Screening crystals that contain hydrogen for a prescribed minimum direct gap

To identify which of 14 crystals that contain hydrogen has a minimum direct gap of 3.97 eV within 0.10 eV, we compute the minimum direct gap of individual candidates sequentially with r2SCAN+D3(BJ) in GPAW. Prior to these calculations, all structures had been relaxed using PBE+D3(BJ).

Known values of mean atomic mass for the candidates are given below.

| candidate | structure | mean atomic mass (u) |
|---|---|---|
| LiH2N | I-4 | 5.7 |
| AlHO2 | Pmmn | 15.0 |
| Rb3HI2 | P4/mmm | 85.2 |
| Mg3H4Se5 | P-3m1 | 39.3 |
| LiH2N | P-42_1m | 5.7 |
| MgB2H8 | P-3m1 | 4.9 |
| Cs3HI2 | P4/mmm | 108.9 |
| K3HI2 | P4/mmm | 62.0 |
| LiH2N | Fddd | 5.7 |
| LiH2N | Pccn | 5.7 |
| H6CNF | R3m | 5.7 |
| Na3HI2 | P4/mmm | 54.0 |
| Rb2CaH2Cl2 | P4/mmm | 40.6 |
| K2CaH2Cl2 | P4/mmm | 27.3 |

For crystals that contain hydrogen, prior data suggest that the mean atomic mass and the minimum direct gap move in opposite directions: a higher mean atomic mass mostly coincides with a smaller minimum direct gap. This relation is used to guide the search.

The initial candidate, H6CNF, returns a minimum direct gap of 7.12 eV.

The value lies above the target. The next candidate, Cs3HI2, has a higher mean atomic mass of 108.9 u and gives 3.37 eV.

The linear estimate based on the preceding two results gives a mean atomic mass of roughly 92.4 u. We therefore calculate Rb3HI2 (85.2 u), the closest remaining candidate, and obtain 3.73 eV.

A straight line through the last two results places the target at a mean atomic mass of about 69.4 u. Among the remaining candidates, K3HI2 (62.0 u) comes closest and gives 4.04 eV.

This crystal is therefore the one sought, and the search ends after four runs.